We screen 8 point defects in crystals that contain aluminium for a defect formation energy of 1.24 eV, with a tolerance of 0.20 eV. Each calculation uses r2SCAN in the unnamed code and treats a single candidate.

Previous calculations provide the maximum shift of a host atom for all candidates. The table below collects them.

```
candidate   crystal structure                                             defect  max. shift of a host atom (Å)
AlGaInSb3                  Cm                Ga-on-In antisite, cell of 36 atoms                           0.14
AlInIr6                P4/mmm                       In vacancy, cell of 31 atoms                           0.13
AlIn2AsP2                  Cm                In-on-Al antisite, cell of 36 atoms                           0.15
Sc2AlGaN4                 I-4                       Al vacancy, cell of 31 atoms                           0.48
TiNbAl12W2               Pmmm   W-on-Al antisite (site 1 of 6), cell of 32 atoms                           0.02
Li3AlGa2O6                 Cm          O vacancy (site 3 of 4), cell of 35 atoms                           0.19
AlIn6Sb7                   R3                  Sb interstitial, cell of 43 atoms                           1.46
TaNb3Al12                P2/m  Nb-on-Al antisite (site 6 of 6), cell of 32 atoms                           0.07
```

Previous results on point defects in crystals that contain aluminium indicate that the defect formation energy is mostly higher where the maximum shift of a host atom is larger. The search relies on this trend. We compute the O vacancy in Li3AlGa2O6 first and obtain 5.47 eV. Since the value is above the target, we try the W-on-Al antisite in TiNbAl12W2, with a smaller maximum shift of a host atom of 0.02 Å. This gives 1.25 eV. It matches 1.24 eV within the tolerance. The search ends after two runs.